# Search over thickness of a film with (010) faces for a target band gap of TiO2 (Pnma)

The task was to determine at which thickness of a film with (010) faces TiO2 (Pnma) has a band gap of 3.46 eV to within 0.03 eV. I answered it with PBE runs in GPAW. The available settings are limited to 3.8, 5.7, 7.5 and 9.4 Å, and I have no runs at any other value.

The first run, at 9.4 Å, gave 2.95 eV. I started at the end of the available range and got a value that was too low. That leaves only the settings on one side, and I continued with 5.7 Å, which gave 3.44 eV. The result lies within the tolerance of the target, so no further runs are needed.